**Finding the pressure that gives Sr2AlBiO6 (Fm-3m) a chosen lattice parameter a**

Our task is to find the pressure for which the lattice parameter a of Sr2AlBiO6 (Fm-3m) comes to 7.92 Å, allowing a deviation of 0.01 Å. The calculations are done with MACE-MPA-0 in MACE. The calculations can only be run at the following settings: 0, 3, 6 and 9 GPa.

To start, we try 0 GPa, which gives 8.07 Å. The result so far is too high. Since pressure usually shortens the lattice parameters, the next setting should lie on the side that corrects this, so we ran 6 GPa, which gave 7.96 Å.

The last two runs define a straight line, and it meets the target at about 8.2 GPa. Since 9 GPa is the nearest setting we can use, we run there and find 7.91 Å. This meets the target within the tolerance, and the search stops here. All together, three runs were made.

For reference, all of these runs are collected in the following table, in the order they were carried out.

| pressure (GPa) | a (Å) |
|---|---|
| 0 | 8.07 |
| 6 | 7.96 |
| 9 | 7.91 |